The search covers 14 crystals that contain copper for a volume per atom of 15.79 Å³ ± 0.50 Å³. Each candidate is calculated separately with MACE-MPA-0 in MACE 0.3.16.

The candidates, with their known mean atomic mass:

```
candidate    structure  mean atomic mass (u)
CuPdSnBi          P3m1                 124.4
Al2CuPt           P4mm                  78.1
CaCu2SnSe4         I-4                  75.2
Cu2GeS3           Imm2                  49.3
Mg14MnCuO16     P4/mmm                  22.3
TaCu3S4          P-43m                  62.5
Al7NiCu4          Pmmm                  41.8
Al7Cu             C2/m                  31.6
Ta3Cu4          I4/mmm                 113.9
Li4NbCu3O8        C2/m                  27.5
MnCu2GeS4       Pmn2_1                  47.9
Li2CuGe          F-43m                  37.5
CuRuBC            Amm2                  46.9
Ni2Cu3            Immm                  61.6
```

Earlier results for crystals that contain copper show that those with a higher mean atomic mass mostly have a larger volume per atom. This guides the choice of the next candidate.

1. The search starts with MnCu2GeS4: volume per atom is 19.39 Å³.
2. The result is above target. Next is Li4NbCu3O8, with a lower mean atomic mass of 27.5 u, giving 9.99 Å³.
3. Linear estimate: mean atomic mass near 40.1 u. The nearest remaining candidate, Al7NiCu4 at 41.8 u, gives 15.78 Å³.

The result lies within the tolerance, so the search stops at this crystal.